Calculations with HSE06 in VASP 6.6.1 are used, one candidate at a time, to find which of 12 crystals that contain magnesium has a minimum direct gap of 6.08 eV to within 0.20 eV. The crystal structures had been relaxed beforehand with PBE.

The following table gives the known mean atomic mass of every candidate.

```
candidate          mean atomic mass (u)
Mg2ZrSiO6 (R3)                       26
Mg2GeSe3 (P-3m1)                     60
MgO (rock salt)                      20
CaMg2Bi2 (P-3m1)                    101
MgS (rock salt)                      28
MgIn2SiO6 (P-6m2)                    38
MgTiO3 (R3m)                         24
MgSe (rock salt)                     52
MgS (P6_3mc)                         28
SrMgCl4 (P4/mmm)                     42
MgHgTeSe (R3m)                      108
Mg2TiGeO6 (R3)                       27
```

Among crystals that contain magnesium, a higher mean atomic mass has mostly gone with a smaller minimum direct gap in earlier results, and the choice of candidates follows this.

1. Starting with MgTiO3, the calculation gives 4.65 eV.
2. The result is too low, so the next candidate should have a lower mean atomic mass: MgO, at 20 u, which gives 6.20 eV.

With this result inside the tolerance, the search among crystals ends after two runs.